Which of 11 crystals of space group I-42m has a minimum direct gap of 2.3 eV, to within 0.2 eV? To find out, the minimum direct gap is calculated for one candidate at a time with LAK in VASP. The structures used here come from an earlier relaxation with PBEsol, a different method from the one used for the values. The table below gives the mean atomic mass, already known, for each of the candidates.

```
candidate   mean atomic mass (u)
ZrHf3Se8                     105
NaLaHf2O6                     61
TlAg2PS4                      72
SrCaZr2O6                     41
Cs3TaO8                       59
K3TaO8                        36
LiAg2PS4                      48
NaAg2PS4                      50
ZnCu2GeSe4                    73
SrSn2PbO6                     63
CdCu2SnSe4                    84
```

Previous results for crystals of space group I-42m suggest a useful rule: where the mean atomic mass is higher, the minimum direct gap is mostly smaller. The search makes use of this.

The first candidate is ZnCu2GeSe4, with a minimum direct gap of 0.4 eV. Since the value is below the target, a crystal with a lower mean atomic mass comes next. NaAg2PS4, whose mean atomic mass is 50 u, yields 2.7 eV. Joining the last two results with a straight line gives a mean atomic mass of about 54 u for the target, and among the remaining crystals Cs3TaO8 (59 u) lies nearest. Its result is 4.2 eV. The result for Cs3TaO8 is further from the target than before, against the rule of thumb, which means the mean atomic mass does not tell the whole story. The search goes on regardless. To bring the value down, the next choice has a higher mean atomic mass: SrSn2PbO6, at 63 u, giving 3.0 eV. Too high, so we turn to a higher mean atomic mass, choosing TlAg2PS4 (72 u), which gives 2.2 eV. This is the crystal being sought, so the search ends here.